The goal is a Young's modulus of 118.1 GPa, within 7.0 GPa. We test 12 crystals of the Cu3Au type one by one, using PET-MAD-S 1.6 in UPET.

Earlier calculations give the mean nearest-neighbour distance of each candidate:

| candidate | mean nearest-neighbour distance (Å) |
|---|---|
| CaBi3 | 3.512 |
| Al3Ag | 2.834 |
| YSn3 | 3.323 |
| GaPt3 | 2.764 |
| Cu3Ir | 2.585 |
| LaPd3 | 2.968 |
| ZnPt3 | 2.754 |
| AgSn3 | 3.256 |
| InPt3 | 2.839 |
| Cu3Pd | 2.595 |
| Au3Pt | 2.894 |
| AlPt3 | 2.756 |

Earlier results for crystals of the Cu3Au type show that a larger mean nearest-neighbour distance mostly goes with a lower Young's modulus. This guides the choice.

First, GaPt3: the Young's modulus is 183.7 GPa.

Since the value is too high, we try LaPd3. Its mean nearest-neighbour distance of 2.968 Å is larger. The result is 115.2 GPa.

It meets the target within the tolerance. The search ends after two runs.